Tuning the minimum direct gap of CdCl2 (R-3m) by biaxial strain in the (0001) plane

This protocol describes a search for the biaxial strain in the (0001) plane at which the minimum direct gap of CdCl2 (R-3m) equals 4.79 eV within 0.03 eV. All runs use HSE06@PBE in GPAW. Structural relaxation was done beforehand, with PBE+D3(BJ). Each run must use one of the settings -1, 0, +1 and +2 %. Other settings are not available.

The first run, at +1 %, gives 4.84 eV. The value is above the target. A single run does not show the direction, so we try 0 % next and obtain 4.95 eV. Wrong direction. A run on the other side, at +2 %, gives 4.71 eV. Since +1 % and +2 % are adjacent settings and their results lie on opposite sides of the target of 4.79 eV, the search cannot go further. Neither is close enough. Of the two, +1 % comes nearer, giving 4.84 eV. Drawing a straight line between the two results, the target would lie at about +1.4 %.